At which biaxial strain in the (001) plane does the density of LiC (Immm) come to 1.411 g/cm³, to within 0.005 g/cm³? Calculations with PBEsol in VASP are used to find out. Calculations are available only at the following settings: -2.4, -1.2, 0, +1.2 and +2.4 %.

The first run, at 0 %, gives 1.381 g/cm³. So far the value is too low. It is known that stretching a crystal usually lowers its density. The next setting is therefore -2.4 %, which gives 1.436 g/cm³. The linear estimate is -1.3 %. The next run is therefore at -1.2 %, and it gives 1.408 g/cm³. The deviation from the target is within the tolerance, which ends the search.